We look for the biaxial strain in the (001) plane at which In4As3P (Pmm2) has a volume per atom of 28.15 Å³. A deviation of up to 0.02 Å³ is accepted. The calculations use GFN1-xTB in tblite 0.8.0. Runs can be carried out at 0, +1.2, +2.4 and +3.6 % and at no other settings.

The first run is at 0 %. It gives 27.68 Å³. At this point the value is too low. The relevant fact is that stretching a crystal usually gives it more volume. This points to +2.4 % as the next setting. The run gives 28.01 Å³.

Drawing a straight line through the last two results gives about +3.4 % for the target. The nearest setting available is +3.6 %. It yields 28.16 Å³. This value is close enough to 28.15 Å³. The search ends after three runs.

The table below gives each run in turn. The sequence matches the order of the work.

```
strain (%),volume per atom (Å³)
0,27.68
2.4,28.01
3.6,28.16
```